At which pressure does the Poisson's ratio of C (diamond) reach 0.113, within 0.001? This section answers the question with PET-OMAD-S calculations in UPET 0.3.1. Calculations are available only at 0, 4, 8 and 12 GPa.

A first calculation at 0 GPa yields 0.095.
A value that is too low at the extreme setting of the range leaves only one direction open. The search continued with 8 GPa and obtained 0.108.
A straight line through the last two runs reaches the target at about 11.1 GPa. The nearest available setting is 12 GPa, which gives 0.113.
With this result inside the tolerance, the search is complete.

The following table summarises every run discussed above, listed in the order of execution.

| pressure (GPa) | Poisson's ratio |
|---|---|
| 0 | 0.095 |
| 8 | 0.108 |
| 12 | 0.113 |